### Tuning the density of BaSr2MgGe2O8 (P-3m1) by biaxial strain in the (0001) plane

The biaxial strain in the (0001) plane at which the density of BaSr2MgGe2O8 (P-3m1) equals 5.29 g/cm³ within 0.02 g/cm³ is sought. Calculations are carried out with SevenNet-l3i5 in SevenNet. Calculations can be performed only at -4.5, -3, -1.5 and 0 %.

The initial setting is 0 %, for which the calculation gives 5.02 g/cm³. The next setting is -1.5 %, since the value so far is too low and stretching a crystal usually lowers its density. The run with -1.5 % returns 5.15 g/cm³. A linear estimate places the target at about -3.1 %. Since -3 % is the nearest setting available, the next run is made there, with a result of 5.28 g/cm³. This result is accepted as within the tolerance, and the search is concluded.